I tried to determine the biaxial strain in the (010) plane at which ZnSiO3 (Imm2) reaches an in-plane stress of -10.8 GPa, allowing a deviation of 1.0 GPa. All runs were done with PET-OMat-S in UPET 0.3.1. Runs were possible only at -2, -1, +1 and +2 %, so I had to choose from these values.

For a starting point I chose +1 %. This gave 4.8 GPa. Because more stretching needs more tensile stress, and my value was too high, I tried -1 % next and obtained -5.2 GPa. The straight line through the two most recent points meets the target at about -2.1 %, so I chose -2 % as the nearest possible setting. This gave -11.0 GPa. That is close enough to the target of -10.8 GPa, and the search ended after three runs.